The task is to determine the biaxial strain in the (110) plane that brings the volume per atom of GaAs (zinc blende) to 23.14 Å³ ± 0.07 Å³, by calculations with PBE+D3 in SIESTA. Calculations are available only at -2, -1, 0, +1 and +2 %.

Starting at 0 %, the calculation returns 23.81 Å³. So far the result is too high. It is known that stretching a crystal usually gives it more volume. The search therefore moves to -2 %, which gives 23.13 Å³. This meets the tolerance. The search is complete. An interpolation between the runs places the exact value of 23.14 Å³ near -1.97 %.